## Tuning the longitudinal speed of sound of AlCo (CsCl type) by adjusting the share of Co replaced by Ir

This search looks for the share of Co replaced by Ir that brings the longitudinal speed of sound of AlCo (CsCl type) to 5.52 km/s, with a tolerance of 0.10 km/s, using PET-OMAD-S calculations run in UPET. The available settings for this search are 0, 33.3, 66.7 and 100 %, so the answer has to be taken from these alone.

A first calculation at 33.3 % gives a value of 6.07 km/s. This is too high, and a single run does not show which way to go. A second run at 100 % gives 5.27 km/s. Based on a linear estimate through the last two runs, the target should lie at about 79 %. At 66.7 %, the nearest available setting, the result is 5.51 km/s. Since this matches the target of 5.52 km/s within the tolerance, no further runs are needed.

The complete set of runs, in order of execution, is given in the table that follows.

| share replaced (%) | longitudinal speed of sound (km/s) |
|---|---|
| 33.3 | 6.07 |
| 100 | 5.27 |
| 66.7 | 5.51 |